The question is which shear strain between [110] and [001] brings the mean nearest-neighbour distance of BP (zinc blende) to 1.9533 Å, within 0.0010 Å. Calculations with AM05 in SIESTA answer it. The set of possible settings is limited to 0, +1.5, +3 and +4.5 %.

The first run, at 0 %, gives 1.9697 Å.
The first setting lay at the edge of the range. The resulting value was too high. The search could only continue in one direction. It continued with +3 %. The value there is 1.9535 Å.
The value falls inside the tolerance. The search took two runs in all.